### A search among films with (001) faces for a given surface energy

The task is to find, among 10 films with (001) faces, one with a surface energy of 0.36 J/m² ± 0.03 J/m². Candidates are calculated one by one with r2SCAN in GPAW 26.7.0.

Earlier calculations give the mean nearest-neighbour distance for each candidate. They are listed below.

\begin{tabular}{lrrr}
\hline
candidate & crystal structure & film & mean nearest-neighbour distance (Å) \\
\hline
BaO2(001) & I4/mmm & 10.1 Å & 1.89 \\
AgCl(001) & rock salt & 8.2 Å & 2.75 \\
ZnS(001) & P4\_2/mnm & 3.8 Å & 2.19 \\
CaSe(001) & rock salt & 8.8 Å & 2.93 \\
MgSe(001) & rock salt & 8.2 Å & 2.68 \\
CuAg(001) & P4/nmm & 7.2 Å & 2.59 \\
CoGe(001) & P2\_13 & 6.9 Å & 2.35 \\
Pd4Se(001) & P-42\_1c & 5.6 Å & 2.41 \\
NaI(001) & rock salt & 12.8 Å & 3.19 \\
BaS(001) & rock salt & 16.1 Å & 3.17 \\
\hline
\end{tabular}

In films with (001) faces, mean nearest-neighbour distance and surface energy mostly move in opposite directions, according to earlier results. So a larger mean nearest-neighbour distance points to a lower surface energy. This guides the choice.

NaI(001) goes first and gives 0.13 J/m². The value is too low. So the next pick is CaSe(001), whose mean nearest-neighbour distance is smaller, at 2.93 Å. It gives 0.45 J/m². The result is above the target, so a crystal with a larger mean nearest-neighbour distance comes next. This is BaS(001), with 3.17 Å. Its result is 0.37 J/m². Its value meets the target of 0.36 J/m². This is the crystal that was looked for.